Which pressure gives ZrNi (Cmcm) a lattice parameter c of 4.07 Å, within 0.01 Å, is the question here, and calculations with PW91 in SIESTA 5.4.2 settle it. Runs are available at 0, 5, 10 and 15 GPa and at no other settings.

Starting at 15 GPa, we find 3.99 Å. The current result is too low, and pressure usually shortens the lattice parameters. The next run therefore uses 10 GPa and yields 4.02 Å.

A straight line through the last two runs reaches the target at about 1.7 GPa. The nearest available setting is 0 GPa, and it gives 4.07 Å. This is within the tolerance of the target value, so the search ends.